## How the biaxial strain in the (0001) plane sets the in-plane stress of TaNbSe2S2 (P3m1)

Using PBE+D3(BJ) in VASP, we will search for the biaxial strain in the (0001) plane at which the in-plane stress of TaNbSe2S2 (P3m1) comes to −4.9 GPa, allowing a deviation of 0.8 GPa. For this question, the allowed settings are -3, -1.5, +1.5 and +3 %. A run at any other setting is not possible.

To begin, a run at +3 % yields 6.0 GPa. So far the value is too high. Since more stretching needs more tensile stress, the next setting should lie on the side this points to, so we try +1.5 %. It gives 3.2 GPa. From the last two runs, a linear estimate puts the target at roughly −2.8 %. We take −3 %, the nearest available setting, and obtain −7.4 GPa. Next, we draw a straight line through the last two points. It meets the target near −1.9 %, so we run at −1.5 %, the closest setting, and get −3.5 GPa. No setting gives a result within the tolerance. The two neighbours −3 % and −1.5 % have results on either side of the target of −4.9 GPa, and −1.5 % is the closer of them with −3.5 GPa. A straight line between the two results would meet the target at about −2.0 %.